**Films with (010) faces screened for ionisation energy**

We calculate the ionisation energy of 8 films with (010) faces one after the other with PBE0@PBE in GPAW, until a value lies within 0.10 eV of 7.01 eV. Before the property calculations, each structure was relaxed with PBEsol.

The table below lists the band gap of every candidate, taken from earlier calculations.

| candidate | crystal structure | film | band gap (eV) |
|---|---|---|---|
| AlGaB2N4(010) | Cm | 7.1 Å | 4.12 |
| SiGeO4(010) | Pc | 14.1 Å | 5.66 |
| Li4TaAlO6(010) | Amm2 | 10.3 Å | 5.95 |
| Ta2O5(010) | Cmmm | 19.5 Å | 3.44 |
| Mg2SnO4(010) | Pbam | 9.8 Å | 5.45 |
| AlHO2(010) | Pnma | 4.3 Å | 6.49 |
| ZnSb(010) | Pbca | 3.8 Å | 2.08 |
| MgGeN2(010) | Pna2_1 | 6.6 Å | 4.00 |

Earlier results for films with (010) faces show that those with a larger band gap mostly have a higher ionisation energy. This guides the choice of candidates.

First, SiGeO4(010) is calculated. Its ionisation energy is 9.79 eV. The result exceeds the target. Moving to a smaller band gap, we take Ta2O5(010) (3.44 eV), which gives 7.21 eV. Since the value is above the target, the next candidate has a smaller band gap: ZnSb(010) at 2.08 eV, giving 5.33 eV. Based on the results so far and the search rule, the wanted crystal should have a band gap between 2.08 eV and 3.44 eV. None of the untried candidates lies in this range. The closest result was that of Ta2O5(010), at 7.21 eV.